The aim is to locate the biaxial strain in the (001) plane for which AlAg2BS4 (I-4) has a strain normal to the plane of 2.2 %, accurate to 0.2 %, and unnamed-code calculations at the PBEsol level serve this purpose. In practice this question can only be addressed at -1.5, -0.75, +0.75 and +1.5 %, since these are the only settings at which runs are possible.

A calculation at +0.75 % provides the starting value of -1.1 %. The result so far was too low, and since a crystal that is stretched in a plane usually gets thinner across it, the next run used -1.5 %, which gave 2.1 %. As this result falls within the tolerance around the target of 2.2 %, the search stopped at this point.